This search looked among 12 crystals that contain sodium for one with an entropy at 298 K of 36.5 J/(K·mol of atoms), within 0.8 J/(K·mol of atoms). Candidates were calculated one after another using PBEsol in VASP 6.6.1. Known values of mean atomic mass for the candidates are listed below.

| candidate | structure | mean atomic mass (u) |
|---|---|---|
| KNaSe | half-Heusler | 47 |
| K7NaS4 | P-43m | 35 |
| NaNO3 | R-3c | 17 |
| Na2Te | antifluorite | 58 |
| KNa3Cl4 | Pm-3m | 31 |
| NaTiS2 | R-3m | 34 |
| NaMg5 | P-62m | 24 |
| NaYO2 | R-3m | 36 |
| NaSnAs | P6_3mc | 72 |
| Na7LiSe4 | P-43m | 40 |
| NaBiS2 | R-3m | 74 |
| NaTiO2 | R-3m | 26 |

The choice of the next candidate was guided by earlier results for crystals that contain sodium: in these, a higher mean atomic mass was mostly found together with a higher entropy at 298 K.

First, Na2Te was calculated, giving 41.6 J/(K·mol of atoms). Since the value was too high, KNaSe was calculated next, as its mean atomic mass of 47 u was lower. The result was 42.1 J/(K·mol of atoms). KNaSe did not follow the rule of thumb, and its result lay further from the target. The mean atomic mass was thus not all that counted, and the search went on. Being too high, this pointed to a crystal with a lower mean atomic mass. The choice was NaTiS2, with 34 u, and it gave 28.0 J/(K·mol of atoms). The straight line through the two latest results met the target at a mean atomic mass of about 42 u, and Na7LiSe4, at 40 u, was the nearest candidate left. It gave 36.1 J/(K·mol of atoms). This crystal satisfied the target within the tolerance, and no further candidates were checked.